Choosing the pressure at which HfN (rock salt) attains a required shortest interatomic distance

At which pressure does the shortest interatomic distance of HfN (rock salt) reach 2.229 Å, to within 0.004 Å? Calculations with r2SCAN in the unnamed code are used to find out. The choice of settings is limited to -2, -1, 0, 0.9, 2.1, 4.5, 9, 15 and 30 GPa, and no further values can be calculated.

A first calculation at 0 GPa yields 2.263 Å. The value so far is too high. Since pressure usually brings the atoms closer together, the next setting to try is 0.9 GPa, which gives 2.260 Å. From the last two runs, a linear estimate places the target near 10.20 GPa. The run at 9 GPa, the nearest available, yields 2.240 Å. Drawing a straight line through the last two results, we expect the target at about 13.46 GPa. The nearest setting we can use is 15 GPa. It gives 2.227 Å. The result falls within the tolerance, so no further runs are needed. In all, four runs were made.